Searching among crystals of space group P3m1 for a given minimum direct gap

This search runs through 13 crystals of space group P3m1 to find a minimum direct gap of 2.63 eV, allowing 0.10 eV. Calculations with G0W0@PBE in ABINIT 10.8.3 are done for one crystal at a time. The geometries come from an earlier relaxation with PBEsol.

The candidates and their known mean atomic masses are listed here.

| candidate | mean atomic mass (u) |
|---|---|
| MgZnHgS3 | 64.41 |
| AlGaSbAs | 73.35 |
| Al3AsP2 | 36.30 |
| ScGaN2 | 35.67 |
| In2AsP | 83.88 |
| Zn2TeSe | 84.33 |
| Al2InP3 | 43.62 |
| YGaInN3 | 52.58 |
| CaMg2BiAs | 74.52 |
| CaGaSiH | 34.72 |
| Mg2HgTe2Se | 97.23 |
| AlGa2AsP2 | 50.55 |
| ScInO3 | 41.55 |

The choice is guided by earlier results for crystals of space group P3m1. In these, a higher mean atomic mass mostly accompanies a smaller minimum direct gap. Starting with ScInO3, the result is 3.37 eV. The result exceeds the target. The next candidate should have a higher mean atomic mass, and YGaInN3, at 52.58 u, is chosen. It yields 1.97 eV. A straight line through the last two results puts the target at a mean atomic mass of about 47.38 u. Of the remaining candidates, AlGa2AsP2 is nearest, with 50.55 u. It gives 2.21 eV. A value below the target calls for a lower mean atomic mass. The choice is Al2InP3, whose mean atomic mass is 43.62 u, and its result is 2.67 eV. This crystal fulfils the condition. The search ends after four runs.